## Tuning the transverse strain of Al5Sb2As2P (Cm) by strain along [001] under uniaxial stress

Calculations (PBE, the unnamed code) are used to find at which strain along [001] under uniaxial stress the transverse strain of Al5Sb2As2P (Cm) equals -0.204 %, to within 0.050 %. No settings other than -2.4, -1.2, +1.2 and +2.4 % can be run.

A first run at +2.4 % gives -0.455 %.

Result so far: too low. It is known that a crystal that is stretched in one direction usually shrinks across it. Accordingly, +1.2 % was run next and gave -0.235 %.

This meets the target of -0.204 % within the tolerance. No further runs were made.